Goal: find the strain along [001] under uniaxial stress that brings the minimum direct gap of Bi2SeO2 (I4/mmm) to 1.252 eV within 0.008 eV, using PBE+D3(BJ) calculations in CP2K 2026.2. My runs are limited to -4.5, -3, -1.5 and 0 %.

A first calculation at −1.5 % yields 1.268 eV. The result lies above the target. To see which way the value moves, I made a second run at 0 %. It comes out at 1.303 eV.

The change went the wrong way, so the next setting is −4.5 %, on the opposite side. It yields 1.177 eV. The runs at −4.5 % and −1.5 % bracket the target. The next run, at −3 %, gives 1.226 eV. No setting meets the target. The target of 1.252 eV lies between the results for −3 % and −1.5 %, which are neighbours, but neither is within tolerance. The closest is −1.5 % with 1.268 eV. A straight line between the two results reaches 1.252 eV at about −2.1 %.